The mean nearest-neighbour distance of Ti5TlSe8 (C2/m) should come to 2.593 Å, within 0.002 Å. The question is which pressure achieves this. Runs with PET-MAD-S 1.6 in UPET are used to find out. Only 0, 1, 2 and 3 GPa can be used. Other settings are not available for runs.

The first run is at 0 GPa. It gives 2.616 Å. So far the result is too high. Since pressure usually brings the atoms closer together, the search moves to 2 GPa. That run gives 2.596 Å. Right direction, too small a step. The search continues at 3 GPa. It gives 2.587 Å. No available setting reaches 2.593 Å within the tolerance. The target lies between the results of 2 GPa and 3 GPa, which are neighbours. Of these, 2 GPa is closer, at 2.596 Å. The line joining the two results meets the target at about 2.3 GPa.